**Dependence of the band gap of Mg3Zn5S8 (Pm) on share of Zn replaced by Cd**

The question is at which share of Zn replaced by Cd the band gap of Mg3Zn5S8 (Pm) reaches 1.805 eV, within 0.040 eV. Calculations with LDA in VASP answer it. Calculations are available only at 0, 20, 60, 80 and 100 %, so the answer must be chosen from these settings.

The first run, at 80 %, gives 1.722 eV. This is too low, and one run does not show which way to go, so a second run follows at 100 %. It gives 1.644 eV. From a linear estimate based on the last two runs, the target should lie near 59 %. The run at 60 %, the nearest available setting, gives 1.824 eV. This meets the target of 1.805 eV within the tolerance, and no further runs are needed.